The aim of this series is to determine at which strain along [001] under uniaxial stress the density of Hf2Ti3N5 (C2/m) reaches 8.989 g/cm³, within 0.006 g/cm³. Calculations with PBE in CP2K are used to answer this. It should be noted that results can be obtained only at 0, +0.75, +1.5 and +2.25 %.

The initial run was made at +2.25 % and produced 8.904 g/cm³.

Because stretching a crystal usually lowers its density, a value that is too low indicates which side of the range to pursue. The run at +0.75 % was chosen on that basis and yields 8.970 g/cm³.

A straight line through the last two runs reaches the target at about +0.32 %. The nearest available setting is 0 %, which gave 9.002 g/cm³.

The available settings do not permit a result within the tolerance. The results for 0 % and +0.75 %, which are adjacent, bracket the target of 8.989 g/cm³ without either falling inside the tolerance. The setting 0 % comes nearest, with 9.002 g/cm³, and linear interpolation gives an estimate of about +0.30 % for the target.